### The biaxial strain in the (001) plane at which Ba3ZrTi2O9 (Amm2) reaches a given density

At which biaxial strain in the (001) plane does the density of Ba3ZrTi2O9 (Amm2) reach 6.10 g/cm³, within 0.01 g/cm³? Calculations with r2SCAN in the unnamed code answer this. Only a discrete set of settings can be examined here, namely -1, 0, +1 and +2 %.

Starting at +1 %, we find 6.01 g/cm³. The value so far is too low. Since stretching a crystal usually lowers its density, the next setting lies on the side that corrects this, and it is -1 %. It gives 6.19 g/cm³. Drawing a straight line through the last two results, we expect the target at about 0.0 %. The closest setting we can use is 0 %. It gives 6.10 g/cm³. This lies within the tolerance of the target, so the search ends after three runs.